# Share of S replaced by Se and the band gap of NbCu3S4 (P-43m)

Calculations with HSE06 in the unnamed plane-wave code show at which share of S replaced by Se the band gap of NbCu3S4 (P-43m) comes to 2.678 eV, within 0.020 eV. The geometries come from an earlier relaxation with PBE. The available settings are 0, 25, 50, 75 and 100 %. No others can be used.

We start at 25 %. The result is 2.525 eV. This value is too low. With only one run, the direction is open. A second run at 50 % gives 2.374 eV. This moved away from the target. We turn to the other side, at 0 %. The result is 2.678 eV. The value falls within the tolerance. The search took three runs in all.

All runs described above are listed here in order.

| share replaced (%) | band gap (eV) |
|---|---|
| 25 | 2.525 |
| 50 | 2.374 |
| 0 | 2.678 |